The strain along [100] under uniaxial stress at which the uniaxial stress of BiSb3Te3Se3 (R3m) attains 0.970 GPa, to within 0.090 GPa, is to be determined. For this purpose, calculations are carried out with PBE+D3 using SIESTA 5.4.2. The settings open to calculation are restricted to -1.6, -0.8, +0.8 and +1.6 %.

A first calculation is made at −1.6 %, giving −0.896 GPa. The value obtained so far is too low. Since more stretching needs more tensile stress, the next run is made at +0.8 %, which gives 0.510 GPa. A linear estimate from the last two runs places the target at about +1.59 %. The run is therefore made at +1.6 %, the nearest available setting, and yields 0.925 GPa. The deviation from the target of 0.970 GPa is within the tolerance, so the search stops here, after three runs in all.